Locating a target value of formation energy among crystals that contain potassium

This section describes a search among 11 crystals that contain potassium for a formation energy of -2.78 eV/atom (tolerance 0.10 eV/atom). Candidates were calculated sequentially with PBE in CP2K 2026.2.

The volume per atom of each candidate, as known from earlier calculations, is listed in the table below.

| candidate | volume per atom (Å³) |
|---|---|
| KLaZrHfO6 (I-4) | 13.907 |
| KInS2 (R-3m) | 24.735 |
| KSrIn3P4 (P-43m) | 30.874 |
| K2Na2Pb2PN3 (Fmm2) | 24.236 |
| KTaO3 (cubic perovskite) | 12.829 |
| KBa4P3O (I4/mcm) | 30.724 |
| KAgBr2 (P-3m1) | 30.780 |
| K2TaNbO6 (Pmm2) | 13.255 |
| KCu4Se3 (P4/mmm) | 20.210 |
| K3PSe2S2 (Fmm2) | 30.659 |
| K2CaIN (P4/mmm) | 31.551 |

Among crystals that contain potassium, a larger volume per atom has in earlier results mostly gone with a higher formation energy. The selection of candidates was guided accordingly.

For KSrIn3P4, taken first, the result is -0.11 eV/atom.

As the result exceeds the target, we turned to K2TaNbO6, whose volume per atom is smaller (13.255 Å³). The calculated value is -2.63 eV/atom.

This is too high, so a crystal with a smaller volume per atom was chosen next: KTaO3, with a volume per atom of 12.829 Å³. It gives -2.74 eV/atom.

The search thus ends with this crystal, whose value agrees with the target of -2.78 eV/atom within the tolerance.